For SrTiO3 (I4/mcm), we look for the shear strain between [110] and [001] that brings the band gap to 1.835 eV, within 0.004 eV. Each setting is calculated with PBEsol, using VASP. The calculations are limited to 0, +1.5, +3 and +4.5 %, and no other settings are possible.

Run 1 is at 0 %. It gives 1.918 eV. Next run: +1.5 %, which gives 1.905 eV. It was chosen because the first run used a setting at one end of the range and gave too high a value, so all remaining candidates lie on one side. The change went the right way, so we go on to +3 %. The result is 1.878 eV. Drawing a straight line through the last two points puts the target near +5.4 %. We run at +4.5 %, the closest setting, and get 1.835 eV. This is within the tolerance, so the search stops here.